This example searches among 12 films with (100) faces that contain silicon. The goal is a work function of 5.0 eV, within 0.1 eV. Each run calculates one candidate with PBEsol in GPAW. Earlier calculations give the mean nearest-neighbour distance of each candidate. They are listed below.

| candidate | crystal structure | film | mean nearest-neighbour distance (Å) |
|---|---|---|---|
| CoPdSiGe(100) | P2_1 | 9.4 Å | 2.38 |
| Zr2SiGe(100) | Pmn2_1 | 7.6 Å | 2.58 |
| Al2WMoSi2(100) | – | 8 Å, Al at the surface | 2.59 |
| BaPtSi3(100) | I4mm | 6.6 Å | 2.61 |
| PtIrSi2(100) | Pmn2_1 | 5.3 Å | 2.35 |
| Ti2SiGe(100) | Pmn2_1 | 7.3 Å | 2.48 |
| W3Si5Ge(100) | Fmm2 | 9.1 Å | 2.53 |
| Ni2SiGe(100) | Pmn2_1 | 8.4 Å | 2.28 |
| SiGe2C(100) | Pmn2_1 | 7.7 Å | 2.06 |
| TiSi2(100) | Fddd | 4.8 Å | 2.45 |
| TiSiGe(100) | Fdd2 | 6.1 Å | 2.51 |
| PdPtSi2(100) | Pmn2_1 | 10.6 Å | 2.39 |

To choose, we look at earlier results for films with (100) faces that contain silicon. There, a smaller work function mostly goes with a larger mean nearest-neighbour distance. For BaPtSi3(100), the first candidate, we get 3.7 eV. Too low. We move to a smaller mean nearest-neighbour distance and choose PtIrSi2(100) (2.35 Å). This gives 4.9 eV. This is the crystal sought. We found it after two runs.